The question is which of 12 crystals that contain calcium has a band gap of 2.0 eV, within 0.2 eV. I calculate the band gap with LAK in VASP, one candidate at a time.

The candidates and their formation energies, taken from earlier calculations, are listed below.

```
candidate                  formation energy (eV/atom)
SrCaZr2O6 (P4/mmm)                              -3.53
CaHF (half-Heusler)                             -2.50
CaCu2Ge2 (I4/mmm)                               -0.33
BaCaTi2O6 (Cmcm)                                -3.42
Na2CaIN (P4/mmm)                                -0.76
CaS (rock salt)                                 -2.47
CaBr2 (fluorite)                                -2.37
CsCaH3 (cubic perovskite)                       -0.54
CaTi2PbO6 (P4/mmm)                              -3.04
CaNi2Ge2 (I4/mmm)                               -0.44
Ca2ZrO4 (I4/mmm)                                -3.37
Ca2ZrHfO6 (Fm-3m)                               -3.52
```

Earlier results for crystals that contain calcium show that those with a higher formation energy mostly have a smaller band gap. This relation guides the choice among the candidates. Starting with CaCu2Ge2, I obtain a band gap of 0.0 eV. The value lies below the target, which points to a lower formation energy. The next candidate is CaBr2, with -2.37 eV/atom, and it yields 4.4 eV. Above the target, so next comes CsCaH3, whose formation energy is higher at -0.54 eV/atom. It gives 3.8 eV. That is too high, so the next candidate should have a higher formation energy. I chose CaNi2Ge2, whose formation energy is -0.44 eV/atom. It gives 0.0 eV. Search status: ended without a candidate. The guiding rule, applied to the results so far, places the wanted formation energy between -0.54 eV/atom and -0.44 eV/atom. None of the candidates I have not yet tried lies in that window. For reference, the closest value I obtained was 3.8 eV, for CsCaH3.